## Among crystals that contain indium, a crystal with the wanted longitudinal speed of sound

This search covers 17 crystals that contain indium and looks for a longitudinal speed of sound of 5.06 km/s within 0.20 km/s, using PET-OMat-S as implemented in UPET for one candidate after another. Before starting, it helps to have the mean nearest-neighbour distance of each candidate at hand. These values come from earlier calculations:

```
candidate    structure  mean nearest-neighbour distance (Å)
In3NiPd           P3m1                                2.718
ScAl2In2N5        C2/m                                2.127
AlIn3Ni2          Cmmm                                2.566
InAu2Sb3          Imm2                                2.740
Al2InP3         Cmc2_1                                2.412
AlIn3N4             Pm                                2.039
In4SbP3             Cm                                2.610
In8As5P3          Amm2                                2.621
InCu2Au         P4/mmm                                2.774
Sc4InN5           R-3m                                2.268
AlIn3P4          P-43m                                2.469
Ga6InSb4As3        R3m                                2.592
In7As6P             R3                                2.647
InMo4Se8         F-43m                                2.515
CuInS2           I-42d                                2.373
Al2InBAs4         P3m1                                2.371
InNi3AgBi         P3m1                                2.645
```

Among crystals that contain indium, a larger mean nearest-neighbour distance mostly goes with a lower longitudinal speed of sound, according to earlier results. This tells us where to look first. For In4SbP3, the first candidate, the longitudinal speed of sound is 4.20 km/s. To bring the value up we choose a smaller mean nearest-neighbour distance: InMo4Se8 has 2.515 Å and gives 4.11 km/s. The value for InMo4Se8 moved the wrong way, which shows that the mean nearest-neighbour distance is not the whole story. We keep going. To bring the value up we choose a smaller mean nearest-neighbour distance: CuInS2 has 2.373 Å and gives 4.59 km/s. Fitting a straight line to the last two results gives an estimated mean nearest-neighbour distance of 2.234 Å. Sc4InN5, at 2.268 Å, is the best match left. It yields 8.30 km/s. A linear estimate from the last two results points to a mean nearest-neighbour distance of about 2.360 Å. The closest remaining candidate is Al2InBAs4, at 2.371 Å. It gives 5.04 km/s. This is close enough to the target of 5.06 km/s, and the search ends with this crystal after five runs.